The goal is to find, among 9 films with (100) faces that contain ruthenium, one with a maximum atomic spin moment of 2.61 μB ± 0.09 μB. Each candidate is calculated with PBE in VASP. Earlier calculations give the following values of density of states near the Fermi level for the candidates.

```
candidate,crystal structure,film,DOS within 0.2 eV of the Fermi level (states/eV per atom)
FeCo5Ru(100),–,"8 Å, Ru at the surface",1.3
Co2PtRuSi4(100),–,"9 Å, Pt at the surface",0.6
Ru3W3Se2O10(100),–,"10 Å, Se at the surface",0.5
ErNiRuSi2(100),I-4m2,4.0 Å,1.5
CoRuSi2(100),P2_1,9.2 Å,0.5
Al2CoCuRu2(100),Cmmm,8.2 Å,1.1
TiRuO4(100),Cmmm,6.5 Å,0.4
Fe2Ru(100),Fmmm,7.2 Å,1.4
PtRuO4(100),Cmmm,12.9 Å,0.6
```

Previous results for films with (100) faces that contain ruthenium show density of states near the Fermi level and maximum atomic spin moment rising together in most cases, with a higher density of states near the Fermi level usually paired with a larger maximum atomic spin moment. This guides the selection. We start with Fe2Ru(100). Its maximum atomic spin moment comes out as 2.81 μB. Since the value is too high, we choose FeCo5Ru(100), whose density of states near the Fermi level is lower at 1.3 states/eV per atom. The result is 2.62 μB. This is the crystal the search was looking for.